### Searching crystals that contain sulfur for a target minimum direct gap

Target: a minimum direct gap of 1.953 eV ± 0.070 eV, among 13 crystals that contain sulfur. Each minimum direct gap is calculated individually with rev-vdW-DF2 in CP2K 2026.2. Structures come from an earlier relaxation with r2SCAN.

The table below lists the known mean atomic mass for every candidate.

```
candidate     structure  mean atomic mass (u)
Cd5TeSeS3          Imm2                  86.5
ZnS                 R3m                  48.7
Zn5TeSeS3          Imm2                  63.0
TiSn3Se2S6           C2                  62.9
Pb4TeSe2S          C2/m                 143.3
CsTaS3           P6_3mc                  82.0
Zn4TeSeS2          P3m1                  66.5
AlGaS3             C2/m                  38.6
Cd3HgS4            P3m1                  83.3
BaSnS2           P2_1/c                  80.0
SrAgSF           P4/nmm                  61.6
ZnS         zinc blende                  48.7
MgCd2HgS4         I-42m                  72.2
```

For crystals that contain sulfur, earlier results link a higher mean atomic mass to a smaller minimum direct gap in most cases. This trend guides which candidate is tried next.

For Cd3HgS4, the first candidate, the calculated minimum direct gap is 0.462 eV.

Too low. The next candidate, ZnS (R3m), has a lower mean atomic mass of 48.7 u and gives 1.996 eV.

This crystal matches the target of 1.953 eV, and the search ends after two runs.